Using the unnamed code and PBE, we sought the isotropic strain at which the volume per atom of SiC (zinc blende) comes to 9.7 Å³, with a tolerance of 0.1 Å³. Runs are available only at -2.5, 0, +0.5, +1.5 and +3 %.

A first calculation at 0 % yields 10.5 Å³. So far the result is too high, and a stretched lattice has more volume per atom. The search therefore moves to -2.5 %, with 9.7 Å³. That is within tolerance, so no further run is needed. The search took two runs.